Problem: determine the biaxial strain in the (010) plane that gives LiNbO3 (C2/m) a minimum direct gap of 3.62 eV ± 0.01 eV. Method: LDA, as run in SIESTA. Before these calculations, the structures had been relaxed with a different method, PBE. For this question, the available settings are -2.25, -1.5, -0.75 and 0 % only.

The search starts at 0 %. The result there is 3.64 eV. An extreme setting was used first, and the value it produced is above the target. Because no setting lies further out, the search proceeds inward to −1.5 %, which gives 3.59 eV. A straight line through the last two points puts the target near −0.60 %. We run at −0.75 %, the nearest available setting, and obtain 3.62 eV. The run at −0.75 % gives 3.62 eV, close enough to 3.62 eV. The search ends here after three runs.